Our goal is a volume per atom of 9.4 Å³, within 0.6 Å³, and the candidates are 11 crystals of space group P312. Each is calculated separately with PET-OMAD-S using UPET. The mean atomic mass is already known for every candidate, and the table below lists it.

| candidate | mean atomic mass (u) |
|---|---|
| SrGeTeS6 | 53.4 |
| ScGaCu2O4 | 38.2 |
| CuAuSn2 | 124.5 |
| SrBiAsS6 | 62.7 |
| TiAl7Rh3W | 60.8 |
| TiAl10W | 41.8 |
| LiPtClO6 | 37.1 |
| Al7Rh3WMo | 64.8 |
| SrBiAsO6 | 51.9 |
| V6AsN2 | 45.4 |
| LiNiClO6 | 21.9 |

Among crystals of space group P312, a higher mean atomic mass has mostly gone together with a larger volume per atom in earlier results, and the search uses this to decide which candidate to try.

Our first calculation is for ScGaCu2O4, and it returns a volume per atom of 11.7 Å³. Being above the target, the result points toward a lower mean atomic mass, so we calculate LiNiClO6 (21.9 u) and find 9.6 Å³. This is within the tolerance around the target of 9.4 Å³, so the crystal sought has been found.